**Reaching a target density in GeSnSeS3 (P3m1) by varying the biaxial strain in the (0001) plane**

Goal: a density of 5.11 g/cm³ for GeSnSeS3 (P3m1), within 0.01 g/cm³, by choosing the biaxial strain in the (0001) plane. Method: LDA, run in VASP. Runs are available only at -4.5, -3, -1.5 and 0 %.

First run: at −3 %, the result is 5.01 g/cm³.

So far the value is too low. We know that stretching a crystal usually lowers its density. The search therefore moves to −4.5 %. The result is 5.11 g/cm³.

This falls within the tolerance. No further runs are needed.